This study seeks the biaxial strain in the (0001) plane that brings the density of InGaZnO4 (R3m) to 6.36 g/cm³, within 0.01 g/cm³, by means of r2SCAN calculations with VASP. Runs could be performed exclusively at -3, -2, -1 and 0 %, and no intermediate settings were considered.

At -2 %, the first result is 6.49 g/cm³.
The value obtained so far is too high. Since stretching a crystal usually lowers its density, the next run used -1 %, which gave 6.42 g/cm³.
A linear estimate based on the last two runs places the target near -0.1 %. The closest available setting is 0 %, which yields 6.35 g/cm³.
The value thus meets the target of 6.36 g/cm³ within the stated tolerance, and the search ends here after three runs.